I wanted to find, among 13 crystals that contain arsenic, one with a minimum direct gap of 1.497 eV give or take 0.100 eV. Each candidate was calculated in turn with PBEsol in the unnamed plane-wave code.

The table below lists the formation energy of every candidate, as known from earlier calculations.

| candidate | structure | formation energy (eV/atom) |
|---|---|---|
| LuScAs2O8 | I-4m2 | -2.3568 |
| MgBeSi2As4 | I-4 | -0.2021 |
| KAsO2 | R-3m | -1.0978 |
| Ga6AsN5 | P31m | -0.3993 |
| SrCd2AsP | P4mm | -0.4703 |
| FeAsSe | P2_1/c | -0.4287 |
| ZnSnAsP | I2_12_12_1 | -0.1653 |
| SrAgAs | P4_2/mmc | -0.5198 |
| Sn2As2O7 | Fd-3m | -1.1710 |
| Al2In2AsP3 | Amm2 | -0.3577 |
| La2BeAs2Te | P-6m2 | -0.8314 |
| AlGa4SbAs4 | Cm | -0.2783 |
| KAs4IO6 | P6/mmm | -1.3437 |

In earlier results for crystals that contain arsenic, the ones with a higher formation energy mostly had a smaller minimum direct gap, which is what I used here. I began with FeAsSe. Its minimum direct gap comes out at 0.653 eV. To bring the value up, KAsO2 is chosen for its lower formation energy (-1.0978 eV/atom). Result: 1.712 eV. Fitting a straight line to the last two results, the target should be at a formation energy of roughly -0.9620 eV/atom. The closest remaining candidate is La2BeAs2Te (-0.8314 eV/atom), which gives 1.428 eV. This crystal is the one I was searching for.